Calculations with PET-OMat-S in UPET are made for one candidate at a time, to find which of 15 crystals of space group Cm has a longitudinal speed of sound of 5.7 km/s within 0.2 km/s.

The volume per atom of each candidate is known from earlier calculations and is listed below.

```
candidate     volume per atom (Å³)
TaNb2Al7Ni2                  15.24
AlGa3InSb4As                 29.79
GePb6C                       30.83
Al5Co4Au                     13.67
ZrTi6C2N5                    10.21
SiGe8SnC2                    20.14
Cs4Sb3P3                     45.35
Zn4Be2Te3Se3                 24.30
NbVAs4                       17.45
CdPbSeS                      30.43
ScGa2In3N6                   14.35
CoPt3Si4                     14.40
SiGe3                        22.89
Ta2NbAsO10                   13.23
In6PN5                       17.56
```

For crystals of space group Cm, a larger volume per atom has mostly been found together with a lower longitudinal speed of sound. The next candidate is chosen on this basis.

For CdPbSeS, taken first, the longitudinal speed of sound is found to be 2.3 km/s.

The result falls short of the target, and a candidate with a smaller volume per atom is therefore chosen, namely Ta2NbAsO10 (13.23 Å³). It yields 6.0 km/s.

With a straight line through the last two results, the target is placed at a volume per atom of about 14.62 Å³. Of the candidates left, CoPt3Si4 is nearest, at 14.40 Å³, and the result is 5.1 km/s.

The value lies below the target. The next candidate, Al5Co4Au, has a smaller volume per atom (13.67 Å³) and yields 5.6 km/s.

This crystal is therefore the one sought, and the search is ended.